The target is a Debye temperature of 110.2 K, within 20.0 K. There are 12 crystals of three elements to choose from. Each is calculated in turn with PET-MAD-S 1.6 in UPET.

The mean atomic mass is known for all candidates. It is listed below.

| candidate | structure | mean atomic mass (u) |
|---|---|---|
| Ti3V2N5 | Immm | 31.6 |
| CdSiSb2 | P3m1 | 96.0 |
| TiTa2Si2 | P4/mbm | 93.2 |
| YScN2 | P4/mmm | 40.5 |
| CuAg2Sn | Pmn2_1 | 99.5 |
| Zr2Hf3N5 | R-3m | 78.8 |
| CsPbI3 | cubic perovskite | 144.2 |
| Rb3NaH4 | C2 | 35.4 |
| AlWC2 | P3m1 | 58.7 |
| CsRbF2 | P4/mmm | 64.1 |
| Li8GeO6 | P6_3cm | 14.9 |
| Si7SnC8 | Pm | 25.7 |

Earlier results for crystals of three elements show a trend. Those with a higher mean atomic mass mostly have a lower Debye temperature. We use this to guide the choice.

The first candidate is Li8GeO6. Its Debye temperature comes out at 718.7 K. The result is above the target. The next choice is CuAg2Sn, with a higher mean atomic mass of 99.5 u. It gives 200.5 K. This is too high, so the next candidate has a higher mean atomic mass: CsPbI3, with 144.2 u. It gives 110.9 K. This matches the target of 110.2 K. The search stops with this crystal.